At what share of Nb replaced by W does Nb (bcc) have a Poisson's ratio of 0.43, within 0.01? This is determined by calculation, using PET-OMAD-S in UPET. The settings that can be calculated are 0, 25, 50, 75 and 100 %. Values in between cannot be run.

The initial run was made at 25 % and gave 0.41. Too low, and the direction is not yet known, so a second point was taken at 50 %, giving 0.37. Wrong direction: the next run was therefore at 0 %, on the opposite side, and gives 0.43. The target is met at 0 %, with 0.43. The search took three runs.